The mean nearest-neighbour distance of Si4SnC5 (P3m1) is to be brought to 1.913 Å, within 0.002 Å, by varying the biaxial strain in the (0001) plane. Each run is a GFN1-xTB calculation in tblite 0.8.0. The accessible settings are limited to -3.6, -2.4, -1.2 and 0 %.

First run: 0 %, giving 1.934 Å. -2.4 % is chosen next, because the value is too high and stretching a crystal usually moves its atoms apart. It gives 1.913 Å. This matches the target of 1.913 Å within the tolerance, so the search ends after two runs.